Among 14 crystals of space group P2/m, one is sought whose formation energy is -1.39 eV/atom, within 0.08 eV/atom. Each candidate is calculated in turn, using PW91 in SIESTA.

Below, the mean nearest-neighbour distance of each candidate is given. All values stem from earlier calculations.

```
candidate  mean nearest-neighbour distance (Å)
TaMo5                                   2.7320
ZrHfCN                                  2.3030
Zr2TiN3                                 2.2170
Ta7W                                    2.8286
GaInCu2O4                               1.9225
Ta2NbWO8                                2.0171
ReW3                                    2.7344
AlInCu2O4                               1.9126
ReW6Mo                                  2.7377
W3Mo                                    2.7515
WMo7                                    2.7434
TaNb5                                   2.8485
Ta2NbWS8                                2.4294
Al3Cu2Ru5                               2.5745
```

Earlier work on crystals of space group P2/m gives a rule. A larger mean nearest-neighbour distance mostly means a higher formation energy. The search follows this rule. The search begins with W3Mo, which gives 0.00 eV/atom. The result is too high. The next candidate is Zr2TiN3, with a smaller mean nearest-neighbour distance of 2.2170 Å. It gives -1.96 eV/atom. By a linear estimate, the target needs a mean nearest-neighbour distance of about 2.3724 Å. Among the remaining crystals, Ta2NbWS8 is closest (2.4294 Å). It gives -0.87 eV/atom. On a straight line through the last two points, the target lies at a mean nearest-neighbour distance of about 2.3281 Å. ZrHfCN, with 2.3030 Å, is nearest among those left. Its result is -1.57 eV/atom. The search ended without a match. From the results so far and the search rule, the wanted crystal should have a mean nearest-neighbour distance between 2.3030 Å and 2.4294 Å. None of the untried candidates lies in that range. The closest result was that of ZrHfCN, with -1.57 eV/atom.